Which strain along [001] under uniaxial stress gives LaC2 (I4/mmm) a minimum optical phonon frequency of 293.40 cm⁻¹, within 0.40 cm⁻¹? We find out by calculation with PBEsol in GPAW 26.7.0. Only the settings -0.8, 0, +0.8 and +1.6 % are open to us.

First run: at 0 %, the result is 290.52 cm⁻¹. Too low so far. We cannot yet tell which way to move. The second run, at +0.8 %, yields 293.42 cm⁻¹. This meets the target within the tolerance. The search took two runs. To hit exactly 293.40 cm⁻¹, interpolation suggests a setting of about +0.794 %.